## Selecting a crystal from crystals of space group F-43m by its Young's modulus

Among 9 crystals of space group F-43m, a crystal with a Young's modulus of 190 GPa is sought, with a tolerance of 6 GPa. Each candidate is calculated in turn, using SevenNet-0 in SevenNet.

The volume per atom of each candidate is known from earlier calculations. The following table lists these values.

| candidate | volume per atom (Å³) |
|---|---|
| CsRbGeF6 | 20.2 |
| TaNbCo4 | 12.8 |
| NbMnAlCo | 13.4 |
| MgAl4CuO8 | 9.7 |
| CrFeCoGe | 11.6 |
| LiYbRhSb | 18.1 |
| MgZnAl4O8 | 9.7 |
| InCu4Au | 14.4 |
| BaCaFeH6 | 11.9 |

The choice of candidates rests on earlier results for crystals of space group F-43m. In these, the Young's modulus is mostly lower where the volume per atom is larger. The first calculation is for NbMnAlCo. It yields a Young's modulus of 156 GPa. A result that is too low calls for a smaller volume per atom. The candidate BaCaFeH6 has 11.9 Å³. It yields 37 GPa. The result for BaCaFeH6 moved away from the target, against the rule of thumb. The volume per atom is therefore not all that counts. Being below the target, this calls for a candidate with a smaller volume per atom. MgAl4CuO8, at 9.7 Å³, gives 191 GPa. With this result, the target of 190 GPa is met within the tolerance. The crystal sought has thus been found.